### Locating the biaxial strain in the (001) plane at which ZrHfO4 (I4_1/a) reaches the wanted band gap

At which biaxial strain in the (001) plane does the band gap of ZrHfO4 (I4_1/a) come to 4.73 eV, within 0.01 eV? We answer this with r2SCAN runs in VASP 6.6.1. We can run the calculations only at -1, -0.5, 0, +0.5 and +1 %.

At 0 % the calculation returns 4.84 eV. That is too high, and one run does not show which way to go. A second run at -0.5 % gives 4.89 eV.

A straight line through the last two runs reaches the target at about +1.10 %. The nearest available setting is +1 %, and it gives 4.63 eV. Drawing a straight line through the last two points puts the target near +0.42 %. At +0.5 %, the nearest option, we obtain 4.73 eV. The result falls within the tolerance, and the search ends.